Sought: the biaxial strain in the (001) plane at which NiSi (Pnma) has a volume per atom of 11.52 Å³, within 0.02 Å³. Calculated with LDA in CP2K. Runs are possible only at the following settings: -0.8, 0, +0.8 and +1.6 %.

Starting at 0 % gives 11.46 Å³. The value so far is too low. Since stretching a crystal usually gives it more volume, the next run uses +0.8 %, which gives 11.55 Å³. No available setting gives 11.52 Å³ within the tolerance. It falls between the results for 0 % and +0.8 %, and the closer of these is +0.8 %, with 11.55 Å³. Linear interpolation suggests about +0.53 %.